Using PBE in GPAW, I searched for the biaxial strain in the (001) plane at which RuWO4 (Cmmm) has an in-plane stress of −8.13 GPa, to within 0.90 GPa. The available runs cover -2.4, -1.2, +1.2 and +2.4 % and nothing in between.

I start at +2.4 % and get 10.59 GPa. With the value too high, I used what is known from physics: more stretching needs more tensile stress. That pointed me to −1.2 %, and the run gave −4.44 GPa. A straight line through the last two runs reaches the target at about −2.1 %. The nearest setting available is −2.4 %, which gives −8.33 GPa. That is within the tolerance, so I ended the search here after three runs.